For Rb2TaNbO6 (Pmm2), the pressure required for a lattice parameter a of 3.982 Å within 0.004 Å is located by successive PBEsol runs in GPAW. Calculations are available only at the following settings: 0, 5, 10 and 20 GPa.

At 0 GPa, the initial calculation yields 4.001 Å. It is known that pressure usually shortens the lattice parameters. As the value so far is too high, the search moves to 10 GPa, which gives 3.959 Å. A linear fit to the two most recent results places the target near 4.5 GPa. At 5 GPa, the nearest setting available, the result is 3.981 Å. With this result inside the tolerance, the search concludes after three runs.

All runs described above are listed below in the order performed.

```
pressure (GPa)  a (Å)
0               4.001
10              3.959
5               3.981
```